A target mean nearest-neighbour distance in crystals that contain nickel

Which of these 13 crystals that contain nickel has a mean nearest-neighbour distance of 2.4894 Å, within 0.0070 Å? We'll check them one by one, using PET-OMat-S in UPET.

First, the mean atomic mass. We already have it for all of them:

```
candidate,structure,mean atomic mass (u)
Co7Ni,Pmm2,58.90
Mn2Fe2Ni7Pt5,I-42m,100.49
Ni3Sn2Sb2,C2/m,93.86
TaNiSi4,R-3m,58.66
MnNi5,Cmmm,58.07
Fe2Ni9Pt,P-3m1,69.58
FeNi9Pt2,P4/mmm,81.19
Ti4CoNiCu2,P2_1/m,54.52
ZnNiAuPd,P4_222,106.87
MnNiRhGe,F-43m,72.29
TiNi2WSi4,P2/m,57.68
NiCu2Ag,R-3m,73.41
TiAl3Ni2,P4/mmm,41.03
```

For crystals that contain nickel, a higher mean atomic mass mostly goes with a larger mean nearest-neighbour distance. That is what earlier results show. So it guides our choice.

Start with Ni3Sn2Sb2. It comes out at 2.5825 Å.

Too high. So next we want a lower mean atomic mass. That's Fe2Ni9Pt, at 69.58 u. It gives 2.4886 Å.

That is within the tolerance of the target. So we have found it, after two runs.